Tuning the volume per atom of Si2GeN4 (Imma) through the biaxial strain in the (001) plane

We want to find the biaxial strain in the (001) plane at which the volume per atom of Si2GeN4 (Imma) reaches 8.965 Å³, within 0.020 Å³. To answer this, we run SevenNet-l3i5 calculations in SevenNet. Keep in mind that runs are possible at -1.6, -0.8, 0, +0.8 and +1.6 % and at no other settings.

A first run at +1.6 % gives a value of 9.181 Å³. We know that stretching a crystal usually gives it more volume. With the current value too high, this points to 0 % as the next setting, and the run there gives 9.005 Å³.

Since the last step went the right way without going far enough, we take −1.6 %, further along. It yields 8.829 Å³. With the target between the results at −1.6 % and 0 %, the next setting is −0.8 %, which lies between them. There the value is 8.916 Å³. Since the neighbouring settings −0.8 % and 0 % give results on either side of the target of 8.965 Å³, and both fall outside the tolerance, the search cannot succeed with the settings available. The nearer result belongs to 0 %, at 9.005 Å³. Linear interpolation between the two suggests a setting of about −0.36 %.